The task is to find the pressure at which Zn2SeS (P3m1) has a lattice parameter c of 12.728 Å, within 0.007 Å. I use Stillinger-Weber in LAMMPS 22 Jul 2025 for the calculations. For this exercise, runs are possible at 0, 1, 2 and 3 GPa only.

Starting at 1 GPa, I obtain 12.771 Å. With the value too high, I look at what we know: pressure usually shortens the lattice parameters. This points me to 3 GPa, and that run gives 12.683 Å. The linear estimate from the last two runs is about 2.0 GPa. I use 2 GPa, the nearest available setting, which gives 12.725 Å. The result lies within the tolerance, so I am done after three runs.